The question was at which biaxial strain in the (001) plane the maximum zone-centre phonon frequency without LO shift of WMo3O12 (Pm) comes to 1060.17 cm⁻¹, within 0.60 cm⁻¹. I answered it by calculations with r2SCAN+rVV10 in the unnamed code. As it stands, we can compute results at -2.4, -1.2, 0, +1.2 and +2.4 % and at no other settings.

The first run, at 0 %, gave 1063.20 cm⁻¹. This value is too high. As one run does not show which way to go, I tried +2.4 % next, which gave 1056.85 cm⁻¹. On a straight line through the two latest runs, the target falls at about +1.1 %. The run at +1.2 %, the closest available, gave 1060.12 cm⁻¹. As this is within the tolerance, no further runs were needed. The search took three runs in total.